At which biaxial strain in the (0001) plane does the density of VW3S8 (P-6m2) reach 7.18 g/cm³, within 0.01 g/cm³? Calculations with PBE+D3(BJ) in GPAW answer this. For this question the available settings are -2.25, -1.5, -0.75 and 0 %. No other values can be computed.

The search starts at −0.75 %, with a result of 7.01 g/cm³. It is known that stretching a crystal usually lowers its density. As the value obtained so far is too low, the search moves to −1.5 %, and the result there is 7.10 g/cm³. Following a straight line through the last two runs, the target lies near −2.17 %. The next run uses −2.25 %, the nearest setting, and gives 7.18 g/cm³. Since this falls within the tolerance, the search is complete after three runs.

For reference, all of these runs are collected in the following table in the order they were carried out.

```
strain (%)  density (g/cm³)
−0.75                  7.01
−1.5                   7.10
−2.25                  7.18
```